Goal: pick, from 13 crystals with the fcc structure, a crystal with a longitudinal speed of sound of 4.0 km/s within 0.1 km/s. The longitudinal speed of sound comes from r2SCAN runs in VASP 6.6.1, one candidate at a time.

For each candidate, the volume per atom is known from earlier calculations and appears in the following table.

| candidate | volume per atom (Å³) |
|---|---|
| Au | 17.557 |
| Mg | 22.523 |
| Tc | 14.238 |
| Ag | 17.301 |
| Cu | 11.461 |
| Y | 33.171 |
| La | 36.793 |
| Pd | 14.984 |
| Ti | 17.415 |
| Pm | 34.535 |
| Rh | 13.759 |
| Ni | 10.514 |
| Pt | 15.332 |

The choice draws on earlier results for crystals with the fcc structure: where the volume per atom is larger, the longitudinal speed of sound is mostly lower.

1. First, Cu yields 5.1 km/s.
2. To bring the value down, we pick a crystal with a larger volume per atom, Au at 17.557 Å³. It gives 3.1 km/s.
3. From the last two results, a linear estimate gives a volume per atom of about 14.814 Å³. The closest candidate left is Pd (14.984 Å³), which gives 4.5 km/s.
4. The linear estimate from the last two results points to a volume per atom near 15.903 Å³. We take Pt (15.332 Å³), the nearest of those left, and get 4.0 km/s.

That value meets the target, which identifies this crystal and ends the search.